At which share of Se replaced by S does the maximum zone-centre vibration frequency of BeSe (zinc blende) reach 645 cm⁻¹, give or take 3 cm⁻¹? Calculations with PBEsol in VASP 6.6.1 can answer that. Results can be obtained for 0, 37.5, 50, 87.5 and 100 % and nothing in between.

At 87.5 %, the first calculation comes out at 660 cm⁻¹.

The value is above the target, and it is not yet clear which way the setting should change. At 100 % the result is 661 cm⁻¹.

The result moved away from the target, so we turn around and try 37.5 %, which gives 635 cm⁻¹.

The last two runs, joined by a straight line, reach the target at roughly 62 %. So the next run is at 50 %, the nearest setting available, giving 643 cm⁻¹.

This is close enough to the target of 645 cm⁻¹, and the search stops.